**A crystal of the required ionisation energy among films that contain silver**

We searched among 8 films that contain silver for one with an ionisation energy of 5.10 eV, within 0.04 eV, calculating the ionisation energy of one candidate at a time with r2SCAN in the unnamed code. The structures used here had first been relaxed with a different method, PBEsol. Each candidate's band gap had been calculated earlier. The values were as follows.

| candidate | crystal structure | film | band gap (eV) |
|---|---|---|---|
| Na2Ag3Cl5(010) | C2/m | 5.9 Å | 2.6 |
| AlAgS2(11-20) | P3m1 | 12.2 Å | 2.0 |
| AlGaAg2As2I2(100) | C2 | 6.1 Å | 1.4 |
| CsAg3S2(100) | C2/m | 7.3 Å | 1.3 |
| In2Ag3BiO6(010) | C2/m | 15.3 Å | 1.8 |
| In2AgAuO4(11-20) | P-6m2 | 6.6 Å | 0.2 |
| In2CuAgS4(100) | I-4 | 14.0 Å | 1.1 |
| LiTa2AgTe6(010) | C2/m | 7.3 Å | 0.2 |

Among films that contain silver, earlier results showed that the ionisation energy was mostly higher where the band gap was larger. The search followed this trend.

1. We began with AlGaAg2As2I2(100) and obtained 4.95 eV.
2. Since the value was below the target, the search moved to a larger band gap with In2Ag3BiO6(010), at 1.8 eV, which gave 5.12 eV.

The result was within the tolerance of the target, which identified this crystal as the one sought.